The task is to find the biaxial strain in the (100) plane at which the in-plane stress of Hf4NbN5 (I4/mmm) reaches −6.07 GPa, within 1.00 GPa. This is answered by calculations with PET-OMat-S in UPET. Calculations can be carried out only at the following settings: -2.4, -1.2, +1.2 and +2.4 %.

At +2.4 %, the first calculation yields 10.32 GPa.
The current value is too high. It is known that more stretching needs more tensile stress, so the search continues with −1.2 %, which yields −5.57 GPa.
This lies within the tolerance of the target value, and no further runs are needed.